# The density of states near the Fermi level across crystals that contain yttrium and how to hit a target

This section looks for a crystal among 11 crystals that contain yttrium whose density of states near the Fermi level is 0.49 states/eV per atom, give or take 0.02 states/eV per atom. Candidates are calculated one by one with HISS in the unnamed code. For reference, the following table lists the mean nearest-neighbour distance of each candidate, taken from earlier calculations.

```
candidate  structure  mean nearest-neighbour distance (Å)
Y3Zn2Ag       P4/mmm                                3.111
Y3Zn2Au       P4/mmm                                3.088
Y3AlO          Pm-3m                                2.552
YTe          WC type                                3.107
Y3Zn2Pd       P4/mmm                                3.062
Y3N2            R-3m                                2.389
Y3Zn2Cu       P4/mmm                                3.064
Y2C             R-3m                                2.487
Y3InO          Pm-3m                                2.580
Y3GaO          Pm-3m                                2.535
Y3ScO          Pm-3m                                2.655
```

Earlier work on crystals that contain yttrium suggests a helpful rule for them: where the mean nearest-neighbour distance is larger, the density of states near the Fermi level is mostly higher as well. This guides the choice. We begin with YTe, whose density of states near the Fermi level comes out as 1.14 states/eV per atom. The last result is too high, which points to a crystal with a smaller mean nearest-neighbour distance. For Y3N2, with 2.389 Å, we get 0.49 states/eV per atom. That makes it the crystal the search was after, and it ends after two runs.